The question here is at which biaxial strain in the (001) plane the volume per atom of Si3N4 (Fd-3m) reaches 8.484 Å³, within 0.008 Å³. Calculations with PET-OMat-S in UPET 0.3.1 answer it. Since the calculations can only be done at -0.5, 0, +0.5 and +1 %, the question really comes down to which of these settings gets closest.

The first run, at 0 %, gives 8.432 Å³. The current result is too low, and stretching a crystal usually gives it more volume. Putting those two together, the next setting to try was +1 %. It gave 8.541 Å³. A linear estimate from the last two runs suggests +0.48 %. I ran the nearest available setting, +0.5 %, and got 8.486 Å³. Since this is within the tolerance, the search is finished, with three runs in total.